A minimum direct gap of 4.6 eV, within 0.1 eV, is the target. The 13 candidates are crystals of space group Cmcm, and each is calculated individually with r2SCAN in VASP 6.6.1. For each candidate, the formation energy is available from earlier calculations. The table that follows gives these values.

| candidate | formation energy (eV/atom) |
|---|---|
| Ag2S | -0.13 |
| NaCu2Br3 | -0.86 |
| SrPtS2O | -1.18 |
| Li2CrO4 | -2.09 |
| CaSn2O5 | -2.19 |
| TlPbI3 | -0.91 |
| SrHfO3 | -3.75 |
| AgPbI3 | -0.63 |
| CaTi2O5 | -3.33 |
| BiPSe4 | -0.13 |
| BaSrZr2O6 | -3.64 |
| SrZnO2 | -2.35 |
| VInO4 | -2.31 |

Earlier results for crystals of space group Cmcm point to a relation between formation energy and minimum direct gap. A higher formation energy mostly comes with a smaller minimum direct gap. The search is guided by this relation.

SrPtS2O is calculated first. The result is 0.8 eV.

A result that is too low calls for a lower formation energy. The candidate SrHfO3 has -3.75 eV/atom. It yields 4.6 eV.

With this result, the target of 4.6 eV is met within the tolerance. The crystal sought has thus been found.